In this part we want to find the strain along [001] under uniaxial stress at which the minimum direct gap of AlGa3P4 (Pmm2) reaches 1.51 eV, within 0.01 eV. To answer this we ran calculations with PBE in ABINIT. Our choice was restricted to the settings we could actually run, which were -3, -2, -1 and 0 %.

We started at 0 % and got 1.70 eV. The value from the first run, at the extreme setting, was too high. With only one direction left to go, we moved on to −1 %. This run gave 1.61 eV. Following a straight line through the two latest points, the target should be at roughly −2.1 %. At −2 %, the closest setting available, we get 1.51 eV. This is close enough to 1.51 eV, and we are done after three runs.